Search among crystals of four elements for a wanted minimum direct gap

We searched 10 crystals of four elements for one with a minimum direct gap of 4.66 eV, within 0.10 eV, calculating the minimum direct gap of each candidate in turn with B3LYP in VASP 6.6.1. Structural relaxation had been carried out earlier with PBEsol, and the relaxed structures were used as given. The mean atomic mass of each candidate was already known and is listed below.

<table>
<tr><th>candidate</th><th>mean atomic mass (u)</th></tr>
<tr><td>Ba2ScTaO6 (Pmm2)</td><td>59.66</td></tr>
<tr><td>BiSbTe2S (Pm)</td><td>123.60</td></tr>
<tr><td>Li12Ga4SO11 (Amm2)</td><td>20.37</td></tr>
<tr><td>Y2MgGeO6 (P4/mmm)</td><td>37.07</td></tr>
<tr><td>Sr2HfTiO6 (P4/m)</td><td>49.76</td></tr>
<tr><td>Al3Ga2InSb6 (Cm)</td><td>88.81</td></tr>
<tr><td>La2YAlO6 (Amm2)</td><td>48.97</td></tr>
<tr><td>Ba2TiSnO6 (P4/mmm)</td><td>53.72</td></tr>
<tr><td>MgInSe2I (P2/m)</td><td>84.79</td></tr>
<tr><td>Ba2ZrTiO6 (Amm2)</td><td>50.97</td></tr>
</table>

Previous results for crystals of four elements pointed to a smaller minimum direct gap in those with a higher mean atomic mass, and this served as the guide for the search.

We started with MgInSe2I, which gave 1.93 eV. Because the last result was too low, Y2MgGeO6, with a lower mean atomic mass of 37.07 u, was calculated next and gave 4.96 eV. A linear estimate from the last two results placed the target near a mean atomic mass of 41.79 u. The closest remaining candidate was La2YAlO6 (48.97 u), which gave 4.97 eV. With La2YAlO6, the result moved away from the target although the rule of thumb suggested otherwise, so the mean atomic mass was not the only factor at work. The search continued. Since the value was too high, the next candidate had a higher mean atomic mass. This was Ba2TiSnO6, with a mean atomic mass of 53.72 u, and it gave 4.69 eV. This crystal met the requirement, and no further candidates were checked.